Searching crystals that contain sulfur for a target formation energy

Using rev-vdW-DF2 in VASP, we calculate the formation energy of 9 crystals that contain sulfur one after another until one reaches −1.1536 eV/atom within 0.0300 eV/atom.

We list the known mean atomic mass of all candidates below.

| candidate | mean atomic mass (u) |
|---|---|
| TaWSe2S2 (P-6m2) | 98 |
| TiWMo2S8 (Pmm2) | 57 |
| TlCo2S2 (I4/mmm) | 77 |
| V2WMoS8 (P-6m2) | 53 |
| TiW3SeS7 (P3m1) | 75 |
| GeSnSb4Te2S6 (Cm) | 80 |
| Sn2SeS3 (R-3m) | 69 |
| Ge2Sn2Se3S3 (C2/m) | 72 |
| ScTaS6 (Pm) | 52 |

In earlier results for crystals that contain sulfur, the formation energy is mostly higher where the mean atomic mass is higher. This guides which candidate we examine next.

The search begins with TlCo2S2, which yields −0.4468 eV/atom.

The value exceeds the target, and we choose ScTaS6, whose mean atomic mass is lower at 52 u. It gives −1.1488 eV/atom.

The result identifies this crystal as the one sought.